The target is a volume per atom of 13.981 Å³ for BaHfSi3O9 (P-6c2), with a tolerance of 0.020 Å³. The setting varied is biaxial strain in the (0001) plane, and each point is calculated with PBEsol in VASP. Runs are restricted to -0.8, 0, +0.8 and +1.6 %, with no intermediate settings possible.

We start at 0 % and obtain 14.112 Å³. Because stretching a crystal usually gives it more volume, a value that is too high points to -0.8 % as the next setting. That run gives 13.981 Å³. This meets the target within the tolerance, which ends the search.